Using r2SCAN in VASP 6.6.1, I search for the biaxial strain in the (001) plane at which the density of Si5Sn (P2_1/m) equals 3.319 g/cm³, within 0.010 g/cm³. I can only run the calculation at the following settings: -2, -1, 0, +1 and +2 %.

At +2 % the calculation gives 3.129 g/cm³.

My result is too low at this point. Since stretching a crystal usually lowers its density, the next setting should be 0 %. It gives 3.228 g/cm³.

From the last two runs, a straight line suggests about -1.8 %. I take -2 %, the nearest available setting, which gives 3.324 g/cm³.

With this I have reached 3.319 g/cm³ within the tolerance, after three runs in all.